Using SevenNet-l3i5+D3(BJ) in SevenNet, candidates among 14 crystals that contain aluminium are calculated one by one until one has a shear modulus within 3.00 GPa of 47.57 GPa. The volume per atom of each candidate is known from earlier calculations:

| candidate | volume per atom (Å³) |
|---|---|
| LuAl3O6 (R-3) | 9.70 |
| Al2CO (Ima2) | 11.34 |
| AlIn2Sb3 (P3m1) | 32.97 |
| AlIn2P3 (P3m1) | 23.62 |
| Al3Ga5As4P4 (Cm) | 21.31 |
| GaAlN2 (P3m1) | 10.94 |
| AlGa2InO6 (Cm) | 11.34 |
| AlGaSbAs (R3m) | 25.43 |
| AlCuNCl (P3m1) | 13.67 |
| Al2SeS (R3m) | 22.74 |
| AlIn2As3 (P3m1) | 26.64 |
| AlInCu2O4 (P-3m1) | 11.86 |
| ZnAl2SnO6 (P-3m1) | 11.17 |
| AlGaIn2S6 (R3) | 19.79 |

Since earlier results for crystals that contain aluminium mostly pair a larger volume per atom with a lower shear modulus, this trend directs the search.

For Al2CO, the first candidate, the calculation gives 73.88 GPa. That is too high, so a crystal with a larger volume per atom comes next: AlGaIn2S6, with a volume per atom of 19.79 Å³. It gives 21.17 GPa. From the last two results, a linear estimate points to a volume per atom of about 15.56 Å³. Of the remaining crystals, AlCuNCl, at 13.67 Å³, is nearest. It gives 46.77 GPa. Match found. The search is complete after three runs.